Crystals of two elements selected by maximum zone-centre phonon frequency without LO shift

Which of 11 crystals of two elements has a maximum zone-centre phonon frequency without LO shift of 409.37 cm⁻¹, to within 20.00 cm⁻¹? The maximum zone-centre phonon frequency without LO shift is obtained candidate by candidate from r2SCAN+D3(BJ)-ATM calculations in the unnamed plane-wave code.

Each candidate's volume per atom has been determined in earlier calculations. The values are as follows.

```
candidate	volume per atom (Å³)
HfSe2 (P2_1/c)	22.93
TiO2 (Fd-3m)	24.15
GaP (zinc blende)	20.04
AlCl3 (C2/m)	22.36
MgS (P6_3mc)	22.41
CdS (wurtzite)	25.10
HfO2 (P2_1/c)	11.47
SrSi2 (P6/mmm)	22.34
HfS2 (P2_1/c)	19.94
NaI (rock salt)	32.84
HgO (P3_221)	16.44
```

Earlier calculations on crystals of two elements indicate that volume per atom and maximum zone-centre phonon frequency without LO shift mostly move in opposite directions: a larger volume per atom usually accompanies a lower maximum zone-centre phonon frequency without LO shift. The candidates are chosen accordingly.

Calculated first, CdS has a maximum zone-centre phonon frequency without LO shift of 300.04 cm⁻¹. As the result falls short of the target, the next candidate has a smaller volume per atom. This is MgS, at 22.41 Å³, which gives 408.31 cm⁻¹. The result matches the target of 409.37 cm⁻¹ within the tolerance, so this is the crystal that was looked for.